Selecting among crystals of space group Fmmm by minimum direct gap

Among 14 crystals of space group Fmmm, one with a minimum direct gap of 5.984 eV is wanted, to within 0.200 eV. The minimum direct gap is obtained for each candidate in turn with HSE06@PBE, using GPAW. All crystal structures were relaxed beforehand with PBE. The search is guided by the mean atomic mass, known for all candidates and given below.

```
candidate    mean atomic mass (u)
SiGeO4                         27
Cs3Na3Br2O2                    66
GaTlTeSe                      120
Cd3Br2Cl2F2                    67
CsAlTeSe                       92
Cs3K3Br2O2                     71
NaAlAsI                        63
Cs3Rb3Br2O2                    85
SnSiO4                         35
CsInTeSe                      114
ZrSiO4                         31
CsSnPbBr5                     107
CsSnPbF5                       69
CsSnPbI5                      137
```

Earlier results for crystals of space group Fmmm show that those with a higher mean atomic mass mostly have a smaller minimum direct gap. This trend, which holds for crystals of space group Fmmm, guides the choice of candidates.

First, CsSnPbBr5 is calculated, giving a minimum direct gap of 3.501 eV. This is too low, so the next candidate has a lower mean atomic mass: NaAlAsI, with 63 u. It gives 2.085 eV. The value for NaAlAsI departs from the target, contrary to expectation from its mean atomic mass. Other factors play a part, and the search proceeds. Since the result falls short of the target, SiGeO4 is chosen next for its lower mean atomic mass of 27 u. Its value is 5.814 eV. This crystal matches the target within the tolerance and is the one sought.